Using Quantum ESPRESSO with PBE, the search determines the pressure at which the mean nearest-neighbour distance of SiO2 (P3_121) equals 1.606 Å, within a tolerance of 0.001 Å. Runs are possible only at the following settings: 0, 5, 10 and 20 GPa.

A first calculation at 0 GPa yields 1.626 Å.

The latest result is too high. The next setting is taken from the side indicated by the fact that pressure usually brings the atoms closer together, so the search proceeds to 5 GPa, where the value is 1.621 Å.

The linear estimate from the last two runs is about 20.0 GPa. Taking the nearest available setting, 20 GPa, the calculation gives 1.606 Å.

The result is within the tolerance, so the workflow accepts it and stops the search.